**Finding the strain along [100] under uniaxial stress that gives AlBN2 (Pmc2_1) a specified mean nearest-neighbour distance**

The task is to find the strain along [100] under uniaxial stress at which the mean nearest-neighbour distance of AlBN2 (Pmc2_1) reaches 1.6664 Å, within 0.0005 Å. This is answered by calculations with PBEsol in VASP. Runs are possible at 0, +1, +2 and +3 %, and at no intermediate or other setting.

The search begins at +1 %, where the result is 1.6601 Å.

It is known that stretching a crystal usually moves its atoms apart. As the value so far is too low, the next setting lies on the side this indicates, and the run at +3 % gives 1.6664 Å. The target is thus met within the tolerance, and the search concludes after two runs.